## Finding a crystal with the wanted effective hole mass among crystals that contain zinc

Among 10 crystals that contain zinc, we look for an effective hole mass of 0.264 mₑ, within 0.009 mₑ. One candidate at a time, PBEsol calculations in SIESTA give the effective hole mass. The crystal structures used here are relaxed beforehand with HSE06.

The following table gives the band gap of the candidates, taken from earlier calculations.

| candidate | band gap (eV) |
|---|---|
| Zn4CdSe3S2 (R3m) | 1.310 |
| MgZnSe2 (I-42d) | 1.996 |
| ZnSiN2 (Pna2_1) | 3.601 |
| Zn2GaAgSe4 (I-42m) | 0.740 |
| ZnCu2GeS4 (Ama2) | 0.591 |
| Zn4AlGaAg2Se8 (Amm2) | 0.907 |
| MgZn3Se4 (Cc) | 1.631 |
| MgZn2CdS4 (I-42m) | 2.096 |
| ZnAg2SiTe4 (I-4) | 0.717 |
| Zn2AlAgSe4 (I-42m) | 1.121 |

For crystals that contain zinc, earlier results link a larger band gap to a larger effective hole mass in most cases, and we pick candidates accordingly.

Our first calculation, for MgZnSe2, yields 0.357 mₑ. Since the value is too high, we try MgZn3Se4, which has a smaller band gap (1.631 eV). It gives 0.355 mₑ. Too high, so we pick Zn4CdSe3S2, with a smaller band gap of 1.310 eV, and get 0.268 mₑ. This crystal matches the target of 0.264 mₑ, and the search ends.